Calculations with MACE-MPA-0 in MACE 0.3.16 are made for one candidate after another, to find which of 12 crystals of space group R-3m has a maximum zone-centre phonon frequency without LO shift of 227 cm⁻¹ within 10 cm⁻¹.

Earlier calculations give the mean nearest-neighbour distance of each candidate, listed below.

```
candidate  mean nearest-neighbour distance (Å)
Sc5PN4                                  2.2785
Cd4SnS5                                 2.7695
AgSbS2                                  2.7941
SrZnS2                                  2.7260
HfNb3O8                                 2.1711
NaPd2O3                                 2.1178
Hf2Al3Ir                                2.7311
ZrCrN2                                  2.1457
ZrSn3S8                                 2.5956
FeNiSi4                                 2.3253
Cu5Pt                                   2.4303
LiInS2                                  2.6605
```

Previous calculations on crystals of space group R-3m show a tendency for the maximum zone-centre phonon frequency without LO shift to be lower when the mean nearest-neighbour distance is larger, and this informs the selection. For the first candidate, Cd4SnS5, the maximum zone-centre phonon frequency without LO shift is found to be 249 cm⁻¹. The result exceeds the target, so the search turns to a larger mean nearest-neighbour distance. With AgSbS2, whose mean nearest-neighbour distance is 2.7941 Å, the value is 231 cm⁻¹. This matches the target of 227 cm⁻¹ within the tolerance, so the search is complete.